Question: at which biaxial strain in the (0001) plane does Li2AgHF2 (P-3m1) reach a mean nearest-neighbour distance of 2.0785 Å, to within 0.0030 Å? The answer comes from PET-MAD-S 1.6 calculations run in UPET. The available runs cover -3, -1.5, 0, +1.5 and +3 %, and nothing in between or beyond.

At 0 %, the first result is 2.0945 Å. So far the result is too high. We know that stretching a crystal usually moves its atoms apart, so the search moves to -3 %. That run gives 2.0615 Å. The last two points, joined by a straight line, hit the target at about -1.5 %. At -1.5 %, the nearest setting on offer, the result is 2.0779 Å. This lands within the tolerance around the target of 2.0785 Å, so no further runs are needed.

For reference, this is the full set of runs, in the order in which we made them.

| strain (%) | mean nearest-neighbour distance (Å) |
|---|---|
| 0 | 2.0945 |
| -3 | 2.0615 |
| -1.5 | 2.0779 |